Finding the biaxial strain in the (0001) plane that sets the volume per atom of Ga4SeS3 (P3m1)

For Ga4SeS3 (P3m1), the biaxial strain in the (0001) plane is changed until the volume per atom is 21.64 Å³, within 0.04 Å³. All runs are done with PBE+D3(BJ) in GPAW 26.7.0. Only the values -2.4, -1.6, -0.8 and 0 % can be sampled in the calculations.

The search begins at 0 %, which gives 22.46 Å³. The value is too high at this point. We moved to −0.8 %, since stretching a crystal usually gives it more volume. The new value is 22.19 Å³. From a straight line through the last two points, the target lies at about −2.43 %. The run at −2.4 % gives 21.66 Å³. The result is within the tolerance, so the search stops. In total we made three runs.